Progress on screening crystals of space group R3m by minimum optical phonon frequency

The aim here is to find, among 11 crystals of space group R3m, one with a minimum optical phonon frequency of 41.53 cm⁻¹ to within 3.00 cm⁻¹. Each candidate gets its own PET-OMat-S calculation in UPET, one after the other. The table below collects the bulk modulus of each candidate, taken from earlier calculations.

| candidate | bulk modulus (GPa) |
|---|---|
| MgCd3Hg3Te7 | 33.3 |
| Co2PdRuSi8 | 141.5 |
| GaIn4N5 | 124.5 |
| AlCoCu2 | 135.2 |
| Be2Cd5S7 | 57.8 |
| Ge7Sn3 | 46.8 |
| Al2B3As5 | 91.0 |
| Nb3V3Ru2 | 209.6 |
| CaMgSi2Ge2 | 55.2 |
| AlIn4P2N3 | 87.6 |
| Cd5Te4Se | 36.0 |

We lean on earlier results for crystals of space group R3m, in which a higher bulk modulus mostly goes together with a higher minimum optical phonon frequency. We began with Cd5Te4Se, whose minimum optical phonon frequency comes out at 20.94 cm⁻¹. That is too low, so we moved to a crystal with a higher bulk modulus: Be2Cd5S7, at 57.8 GPa. It gives 26.17 cm⁻¹. Going by a linear estimate from the last two results, the target lies at a bulk modulus of about 121.8 GPa. The best match left is GaIn4N5 at 124.5 GPa, giving 54.47 cm⁻¹. The straight line through the last two results reaches the target at a bulk modulus of about 94.0 GPa, so Al2B3As5, with 91.0 GPa, is next. It comes out at 53.57 cm⁻¹. To bring the value down to the target, we chose a crystal with a lower bulk modulus, namely AlIn4P2N3 at 87.6 GPa. The result is 39.91 cm⁻¹. This crystal meets the target of 41.53 cm⁻¹, which completes the search.